Among 11 crystals that contain tantalum, the question is which has a transverse speed of sound of 4.07 km/s, within 0.05 km/s. To answer it, candidates are calculated in turn with PBEsol in the unnamed plane-wave code.

Previous calculations provide the mean nearest-neighbour distance of each candidate. They are listed in the table below.

| candidate | mean nearest-neighbour distance (Å) |
|---|---|
| TaNb2Mo3 (P4/mmm) | 2.77 |
| HfTa2C3 (I4/mmm) | 2.23 |
| TaAlIr2 (P4/mmm) | 2.64 |
| TaNbC2 (R-3m) | 2.22 |
| TaNbP2 (Pmma) | 2.52 |
| TiTaNbRu3 (P4mm) | 2.65 |
| Ta8BC3 (P422) | 2.40 |
| Hf3Ta5N8 (Amm2) | 2.20 |
| TaNb2Ge6 (C222) | 2.66 |
| ZrTaVN3 (P-6) | 2.09 |
| Ta2P3 (P-6m2) | 2.36 |

To choose among the candidates, we use what earlier results for crystals that contain tantalum show: a larger mean nearest-neighbour distance mostly comes with a lower transverse speed of sound. The first calculation, for TaAlIr2, gives a transverse speed of sound of 2.91 km/s. That is too low, so the next candidate has a smaller mean nearest-neighbour distance: Hf3Ta5N8, with 2.20 Å. It gives 3.60 km/s. Because this is too low, we try ZrTaVN3, which has a smaller mean nearest-neighbour distance (2.09 Å), and obtain 4.06 km/s. This is close enough to 4.07 km/s, so this crystal is the answer to the search.